## Si2N2O (Cmc2_1): finding the strain along [100] under uniaxial stress that gives a chosen effective hole mass

The question is which strain along [100] under uniaxial stress gives Si2N2O (Cmc2_1) an effective hole mass of 2.18 mₑ, to within 0.03 mₑ. I answered it with PBE calculations in Quantum ESPRESSO. Runs are only available at -1, 0, +1 and +2 %.

I started at 0 % and got 2.33 mₑ. Too high, but one run can't show which way to move. A second run at -1 %: 2.55 mₑ. The last two runs, joined by a straight line, put the target near +0.7 %. The closest available, +1 %, gives 2.16 mₑ. That meets the target of 2.18 mₑ within the tolerance, so no further runs are needed.

All runs, in the order they were made:

```
strain (%)	hole mass (mₑ)
0	2.33
-1	2.55
1	2.16
```